I search for the strain along [110] under uniaxial stress that brings the band gap of Cu2HgI4 (I-42m) to 1.74 eV ± 0.01 eV, calculating with HSE06 in VASP 6.6.1. Before these calculations, all structures were relaxed with PBE. The settings I can compute are limited to -2.4, -1.2, 0, +1.2 and +2.4 %.

Starting at 0 %, I get 1.70 eV. That is too low, and one run does not show which way to go, so I try −2.4 %. It gives 1.60 eV.

The linear estimate from the last two runs is about +1.0 %. I run the closest setting, +1.2 %, and get 1.71 eV. A linear estimate from the two latest runs gives about +2.2 %. The closest setting I can use is +2.4 %. It gives 1.73 eV. This result lies within the tolerance of the target, and I stop after four runs.